Question: which of 9 crystals that contain indium reaches an effective hole mass of 1.39 mₑ, within 0.01 mₑ? Candidates are taken one by one and calculated with r2SCAN in the unnamed code.

For each candidate, the band gap is already available from earlier work. The table lists them.

```
candidate	band gap (eV)
LuIn3C3 (P6_3/mmc)	0.5
GaIn2AsP2 (Cm)	0.8
AlIn2AsP2 (Cm)	1.4
AlInSbAs (P3m1)	0.3
AlIn6Sb7 (R3)	0.3
In6SbAsP4 (C222)	0.5
In4AsP3 (R3m)	0.7
ScAlIn2O6 (C2/m)	2.2
AlGaInSb3 (Cm)	0.7
```

Among crystals that contain indium, a larger band gap has mostly gone with a larger effective hole mass in earlier results. The search uses this to pick candidates. We start with AlIn6Sb7. Its effective hole mass comes out as 0.05 mₑ. That is below the target, so the next candidate has a larger band gap: ScAlIn2O6, at 2.2 eV. It gives 1.39 mₑ. Since this lies within the tolerance, the search ends with this crystal.